**Density of Mg3As2 (P-3m1) as a function of biaxial strain in the (10-10) plane**

At which biaxial strain in the (10-10) plane does the density of Mg3As2 (P-3m1) reach 3.62 g/cm³, within 0.01 g/cm³? Calculations with PET-MAD-S 1.6+D3(BJ) in UPET 0.3.1 answer this. The available settings are -2, -1, 0, +1 and +2 %, and no others.

At 0 %, the first run gives 3.58 g/cm³. The result is too low. Recall that stretching a crystal usually lowers its density. We therefore try -2 % and get 3.66 g/cm³. Draw a straight line through the last two results. It meets the target near -1.0 %. So the next run is at -1 %, which gives 3.62 g/cm³. This is within the tolerance of the target value. We stop here after three runs.